# Target minimum direct gap for Li2NbBiO6 (R3): a scan over biaxial strain in the (0001) plane

The aim is to find the biaxial strain in the (0001) plane at which the minimum direct gap of Li2NbBiO6 (R3) reaches 0.915 eV, within 0.010 eV. Calculations with optB88-vdW in SIESTA answer this. Calculations could be carried out at 0, +1.5, +3 and +4.5 % and at no other settings.

The starting point is 0 %. It gives 1.147 eV. Since the first setting lies at one end of the range, a result that is too high leaves only one side open. The search moves to +1.5 %. This run gives 1.113 eV. The target has not yet been reached in this direction. We go on to +3 %. The result is 1.048 eV. Moving further in the same direction, we run at +4.5 %. It returns 0.921 eV. This is close enough to the target value of 0.915 eV. The search therefore ends.